# Screening of crystals of space group P-3m1 by volume per atom

Target: volume per atom of 22.562 Å³, within 0.500 Å³, among 10 crystals of space group P-3m1. Method r2SCAN+rVV10, program VASP 6.6.1, one candidate per run. Known mean atomic masses of the candidates:

```
candidate  mean atomic mass (u)
AlAuTe2                   119.8
TiWTeSe3                   99.4
SiH                        14.5
Ge3Sn                      84.1
Sc2Ge2Se5                  70.0
AlNi                       42.8
Ga2Ge2O5                   40.5
W2MoO9                     50.6
Y2Ge2O5                    44.8
ZrMoN2                     53.8
```

For crystals of space group P-3m1, a higher mean atomic mass has mostly been found together with a larger volume per atom in earlier results. The next candidate was selected on this basis.

First run, AlAuTe2: volume per atom 24.261 Å³. Above target, hence a candidate with a lower mean atomic mass: TiWTeSe3 (mean atomic mass 99.4 u) gives 22.774 Å³. With this result the search ends, since this crystal is the one being looked for.